Among 12 crystals that contain sulfur, I searched for one whose density is 5.29 g/cm³ to within 0.10 g/cm³. Each candidate was calculated separately with PET-OMat-S in UPET 0.3.1.

I list the candidates with their mean atomic mass, which was available before the search.

```
candidate        structure  mean atomic mass (u)
NaCrP2S7                C2                    33
TaCu3S4              P-43m                    62
Zn3Ga3SbAs2S3           Cm                    64
MoSBr                F-43m                    69
Co2NiS4               C2/m                    44
MnCdSeS                R3m                    70
Mg3Zn3Cd2S8           Cmm2                    47
ZnS                 P6_3mc                    49
MgZn4SeS4              R3m                    49
ZnS            zinc blende                    49
Li8TeS3              Pm-3m                    23
Ni3S4                Fd-3m                    43
```

Earlier results for crystals that contain sulfur link the two properties: a higher mean atomic mass mostly means a higher density. I pick the candidate accordingly.

I began with ZnS (zinc blende), whose density I calculated as 4.00 g/cm³. The result is below the target. Next came Zn3Ga3SbAs2S3, with a higher mean atomic mass of 64 u, which gave 4.62 g/cm³. To bring the value up, I picked MnCdSeS, with a higher mean atomic mass (70 u), and got 5.61 g/cm³. By a linear estimate from the last two results, the target corresponds to a mean atomic mass near 68 u. The closest candidate left is MoSBr, at 69 u. It gave 5.36 g/cm³. This crystal is the one I was looking for.